Using GLLB-SC in GPAW, we will calculate the effective electron mass of 8 crystals of space group P3_121 one by one until we find one at 0.645 mₑ, allowing a deviation of 0.010 mₑ. As a preparation step, all crystal structures were relaxed with PBEsol.

Since the band gap of each candidate was calculated earlier, we can list it right away:

```
candidate  band gap (eV)
CdF2                 5.3
Ga2O3                4.2
AlPO4                9.8
HfO2                 8.9
TiO2                 5.9
Al2O3                7.2
BeF2                14.6
ZnF2                 7.4
```

Since earlier results for crystals of space group P3_121 show that a larger band gap mostly comes with a larger effective electron mass, the band gap gives us a hint about where to look. As a first try, ZnF2 gives 0.616 mₑ. Because the result is too low, we choose HfO2, whose band gap of 8.9 eV is larger. Its result is 0.652 mₑ. Here we have found the crystal we wanted, after two runs.